At which strain along [001] under uniaxial stress does the volume per atom of HgSnTeSe (Pmm2) reach 28.19 Å³, within 0.02 Å³? This is answered with SCAN calculations in VASP. The available settings are limited to -3, -2, -1 and 0 %.

First run, at −3 %: 28.03 Å³. Stretching a crystal usually gives it more volume. With the value too low, the next run uses −1 % and gives 28.34 Å³. The last two runs, joined by a straight line, put the target near −2.0 %. The run at −2 %, the closest setting available, gives 28.18 Å³. The result lies within tolerance. Total: three runs.